Our aim was to locate the biaxial strain in the (001) plane at which ZrW2 (cubic Laves) has a density of 13.48 g/cm³, allowing a deviation of 0.01 g/cm³, and we did this through a series of PBE calculations in VASP. Our runs are restricted to 0, +0.75, +1.5 and +2.25 %, which means any answer must come from among these points.

A first run at 0 % yielded 13.58 g/cm³. Since stretching a crystal usually lowers its density, and the value found so far was too high, the search shifted to +0.75 %, where the result was 13.48 g/cm³. That is close enough to the target of 13.48 g/cm³, and no further runs were needed.